**Which of the films with (010) faces has the wanted electron affinity**

Out of 10 films with (010) faces, we want the one with an electron affinity of 4.81 eV, within 0.10 eV. Calculations use HSE06 in VASP and treat one candidate at a time. Before the calculations, all structures were relaxed with a different method, PBEsol.

The table below lists the band gap for each candidate, taken from earlier calculations.

```
candidate         crystal structure                     film  band gap (eV)
AgBiO2(010)                    C2/m                    3.5 Å            3.1
La2ScInO6(010)               P2_1/c                    8.5 Å            4.1
Al2BAs3(010)                      –  11 Å, As at the surface            1.2
Bi4Te3S3(010)                    Cm                    8.4 Å            1.5
Cu2SnS3(010)                     Cc                    5.7 Å            0.8
MgCd3O4(010)                   Amm2                   13.0 Å            1.6
In2IBr(010)                    Amm2                    9.3 Å            1.8
Bi2Sb2Te3S3(010)                 Cm                    4.1 Å            2.1
V2O5(010)                         –   12 Å, O at the surface            2.6
Sr2Ca2H7F(010)                    –   14 Å, F at the surface            3.5
```

In earlier work on films with (010) faces, crystals with a larger band gap mostly had a smaller electron affinity. We rely on this trend, within films with (010) faces, to pick the next candidate.

Starting with MgCd3O4(010), we find an electron affinity of 4.69 eV.

With the value too low, the next choice is Bi4Te3S3(010), which has a smaller band gap of 1.5 eV and gives 3.81 eV.

The value for Bi4Te3S3(010) departs from the target, contrary to the guide. The band gap is evidently not the only thing that matters, so we keep searching. As the value falls short of the target, the next candidate is chosen with a smaller band gap. This is Cu2SnS3(010) (0.8 eV), which yields 4.81 eV.

This crystal matches the target of 4.81 eV, and the search ends after three runs.